The aim was to find which of 11 crystals of four elements had a minimum direct gap of 0.518 eV, within 0.040 eV. The minimum direct gap was calculated for one candidate at a time with rev-vdW-DF2 in VASP.

Before the search, the mean nearest-neighbour distance of each candidate was already known from earlier calculations:

```
candidate	structure	mean nearest-neighbour distance (Å)
GeSnSb8S14	P2/m	2.7073
AlGe2SbS5	P3m1	2.5871
Ge2Bi2Te4S	R3m	2.9259
ScGa2BN4	P3m1	1.8102
ScGeBi3S7	P3m1	2.6920
Ge2SbAsS5	P3m1	2.6440
WMoTeS3	P3m1	2.4725
Sc2Ge2Se2S3	P3m1	2.6432
W4TeSe4S3	P3m1	2.5116
BiSb3Te3S3	Cm	2.8591
BePbSeS	P3m1	2.3382
```

Among crystals of four elements, a larger mean nearest-neighbour distance mostly went with a smaller minimum direct gap in earlier results, and the search made use of this.

The first calculation, for Sc2Ge2Se2S3, gave a minimum direct gap of 0.887 eV.

Being too high, this pointed to a crystal with a larger mean nearest-neighbour distance. The choice was BiSb3Te3S3, with 2.8591 Å, and it gave 0.172 eV.

A linear estimate from the last two results placed the target near a mean nearest-neighbour distance of 2.7546 Å. The closest remaining candidate was GeSnSb8S14, at 2.7073 Å, which gave 0.277 eV.

The result was below the target, and the next candidate was chosen with a smaller mean nearest-neighbour distance. This was Ge2SbAsS5 (2.6440 Å), which gave 0.503 eV.

This was the crystal that had been looked for, and the search ended after four runs.